## Finding the biaxial strain in the (0001) plane that gives Hf3Ga2W3 (R32) a chosen mean nearest-neighbour distance

The aim here is a mean nearest-neighbour distance of 2.681 Å for Hf3Ga2W3 (R32), to within 0.001 Å, by adjusting the biaxial strain in the (0001) plane. Each trial is a calculation with PET-OMat-S in UPET. The calculations can only be carried out at a fixed set of settings, namely 0, +0.5, +1 and +1.5 %.

Starting at 0 %, the calculation returns 2.672 Å. With the current result too low, physics offers a clear hint: stretching a crystal usually moves its atoms apart. Following that hint, the search moves to +0.5 %, which gives 2.674 Å. The result has moved toward the target but has not reached it, so we continue to +1 % and get 2.678 Å. If the result changed in a straight line, the target would lie at about +1.38 %. The run at +1.5 %, the nearest available setting, gives 2.683 Å. Two adjacent settings, +1 % and +1.5 %, produce results on opposite sides of 2.681 Å, but both are too far from it to count. The search therefore finds no suitable setting. The closest result belongs to +1.5 %, at 2.683 Å, and linear interpolation between the two puts the target near +1.30 %.